## Sr2ZrHfO6 (I4/m): setting the band gap through the choice of biaxial strain in the (001) plane

The question is at which biaxial strain in the (001) plane the band gap of Sr2ZrHfO6 (I4/m) reaches 3.738 eV, within 0.005 eV. I approached it with LDA calculations in SIESTA. Structural relaxation was carried out separately, with PBE, prior to these calculations. Please keep in mind that only -1.5, -1, -0.5 and 0 % can be computed. Intermediate settings are not accessible.

At -0.5 %, the calculation gives 3.688 eV. The value is below the target. Since one point does not indicate the direction, I tried -1.5 % next, which gave 3.747 eV. The results at -1.5 % and -0.5 % are on either side of the target. A run at -1 %, in between, gave 3.721 eV. The search ends without a suitable setting. The target of 3.738 eV lies between the results for -1.5 % and -1 %, which are neighbouring settings, but neither result falls within the tolerance. The closer of the two is -1.5 %, with 3.747 eV. A linear interpolation between the two results reaches the target at roughly -1.33 %.